**Screening crystals that contain sulfur for a target minimum direct gap**

The question is which of 10 crystals that contain sulfur reaches a minimum direct gap of 1.65 eV, within 0.05 eV. Each candidate is calculated in turn, with PBE in GPAW 26.7.0. The crystal structures were relaxed beforehand with r2SCAN, a different method. The mean atomic mass is already known for each candidate:

```
candidate   structure  mean atomic mass (u)
MgZn5Se3S3       P3m1                 57.02
Mg2TeS         P4/mmm                 52.07
Cs3AgS       P6_3/mmc                107.73
Na3LiZn2S4       Imm2                 33.49
Ba2SO          P4/mmm                 80.68
CdHgS2             Cm                 94.28
Cd6Te4SeS          P3                107.99
Mg4Se3S         P-43m                 45.77
PbS         rock salt                119.63
Zn3Be2HgS6       P3m1                 50.59
```

For crystals that contain sulfur, earlier results link mean atomic mass and minimum direct gap. A higher mean atomic mass mostly comes with a smaller minimum direct gap. The choice below follows this.

Run 1 is for Zn3Be2HgS6. It gives 0.97 eV. Too low. So the next candidate has a lower mean atomic mass. This is Na3LiZn2S4, at 33.49 u. Result: 1.63 eV. This crystal is the one sought. The search ends.